In this exercise, the bulk modulus of 12 crystals of the CsCl type is calculated candidate by candidate with PET-MAD-S 1.6 in UPET, until one is found at 260 GPa within 5 GPa. The table below lists the mean nearest-neighbour distance of the candidates, as obtained in earlier calculations.

```
candidate  mean nearest-neighbour distance (Å)
CaCd                                    3.3006
TaNb                                    2.8703
SiSn                                    3.0010
ScCd                                    3.0592
ScAg                                    2.9639
KBr                                     3.4510
KI                                      3.7089
OsSi                                    2.5382
CsI                                     3.9838
LiMg                                    2.9706
BeAu                                    2.5679
CuHg                                    2.7611
```

Among crystals of the CsCl type, a larger mean nearest-neighbour distance has mostly gone together with a lower bulk modulus in earlier results. We use this tendency to choose among the candidates. For BeAu, the first candidate, the bulk modulus is found to be 139 GPa. As the result is too low, we proceed to OsSi, whose mean nearest-neighbour distance of 2.5382 Å is smaller. The calculation gives 258 GPa. The value is within the tolerance of the target, and this crystal is the one sought.